This section looks for the share of Sn replaced by Zr that brings the mean nearest-neighbour distance of GeSn3O8 (P2/m) to 2.019 Å within 0.001 Å. Each run is a SevenNet-l3i5 calculation in SevenNet. Calculations are limited to this set: 0, 33.3, 66.7 and 100 %.

Our starting point is 66.7 %, with a result of 2.026 Å. Since the value is too high and one run gives no direction, we try 0 % next, which gives 2.012 Å. From the last two runs, a linear estimate puts the target at roughly 33 %. We run at 33.3 %, as close as we can get, and obtain 2.018 Å. This is within the tolerance of the target, so the search stops here.

The table below lists every run described above, in the order in which it was made.

```
share replaced (%)  mean nearest-neighbour distance (Å)
66.7                                              2.026
0                                                 2.012
33.3                                              2.018
```